Using the unnamed code with PBE+D3(BJ), I looked for the biaxial strain in the (100) plane at which the band gap of In8TeSe6S (Cm) came to 0.45 eV, allowing a deviation of 0.02 eV. Runs were possible at -1.6, -0.8, 0 and +0.8 % and at no other settings.

I started at 0 %, which gave 0.30 eV. Too low, and one point was not enough to know the direction. A second run at -0.8 % gave 0.44 eV. With that run inside the tolerance, the search was complete after two runs.